The target is a minimum direct gap of 4.954 eV for SiC (zinc blende), within 0.020 eV. The setting to vary is the strain along [111] under uniaxial stress. Each run uses r2SCAN in GPAW 26.7.0. Only the following settings can be computed: 0, +1.5, +3 and +4.5 %.

A run at 0 % comes first. It returns 5.075 eV.

An extreme setting was tried first. The value there is too high. Only one direction is left open. Setting +1.5 % is run next. It yields 4.958 eV. This is within the tolerance. The search ends.